# Setting the minimum direct gap of MoSnO5 (P2_1/m) by adjusting the biaxial strain in the (001) plane

The task is to find the biaxial strain in the (001) plane at which MoSnO5 (P2_1/m) has a minimum direct gap of 2.60 eV, to within 0.01 eV. The minimum direct gap is calculated with rev-vdW-DF2 in VASP. We are restricted to runs at -0.8, 0, +0.8 and +1.6 %.

The first run, at 0 %, gives 2.63 eV. This is too high, and a single run does not show which way to go, so a second run is made at -0.8 %. It gives 2.66 eV. A linear estimate based on the last two runs gives about +0.80 %. Running at the nearest setting, +0.8 %, yields 2.60 eV. No more runs are needed, since this result is within the tolerance of the target.